At which biaxial strain in the (0001) plane does the density of Zr2InC (P6_3/mmc) reach 7.346 g/cm³, to within 0.030 g/cm³? Calculations with PBEsol in GPAW answer this. The available settings are -3, -1.5, 0, +1.5 and +3 %, and no others.

A first run is made at 0 %. It gives 7.205 g/cm³. So far the result is too low. It is known that stretching a crystal usually lowers its density. The search therefore moves to -3 %, which gives 7.526 g/cm³. The last two runs, joined by a straight line, point to about -1.3 %. The run is made at -1.5 %, the nearest setting, and gives 7.364 g/cm³. The result is within the tolerance. The search is complete after three runs.